### Screening of films with (001) faces for a target ionisation energy

Among 8 films with (001) faces, one with an ionisation energy of 5.057 eV, within 0.090 eV, is to be found. Candidates are calculated one at a time with PBEsol in CP2K. Values of mean nearest-neighbour distance from earlier calculations are given for each candidate in the table below.

\begin{tabular}{lrrr}
\hline
candidate & crystal structure & film & mean nearest-neighbour distance (Å) \\
\hline
GeO2(001) & rutile & 4.3 Å & 1.8073 \\
PbS(001) & rock salt & 9.0 Å & 2.9060 \\
Sn3S2O4(001) & – & 8 Å, S at the surface & 2.1541 \\
Sr3Pb2S5(001) & – & 15 Å, Pb at the surface & 2.8914 \\
Li2Cu4S3(001) & – & 8 Å, Li at the surface & 2.3274 \\
PbF2(001) & – & 8 Å, Pb at the surface & 2.4051 \\
RuTe2(001) & Pa-3 & 6.4 Å & 2.5940 \\
BaSrSnO4(001) & – & 13 Å, Sr at the surface & 2.2530 \\
\hline
\end{tabular}

Earlier results for films with (001) faces show that those with a larger mean nearest-neighbour distance mostly have a lower ionisation energy. This was used to guide the choice. For PbS(001), taken first, the ionisation energy is 4.484 eV. Below target, so the next candidate has a smaller mean nearest-neighbour distance: RuTe2(001) at 2.5940 Å, giving 4.881 eV. A linear estimate from the last two results places the target near a mean nearest-neighbour distance of 2.4557 Å. The closest remaining candidate, PbF2(001) at 2.4051 Å, gives 6.393 eV. The search is closed with no result. The results and the guiding rule place the mean nearest-neighbour distance of the wanted crystal between 2.4051 Å and 2.5940 Å. None of the candidates not yet tried has a mean nearest-neighbour distance in that range. The closest was RuTe2(001), with 4.881 eV.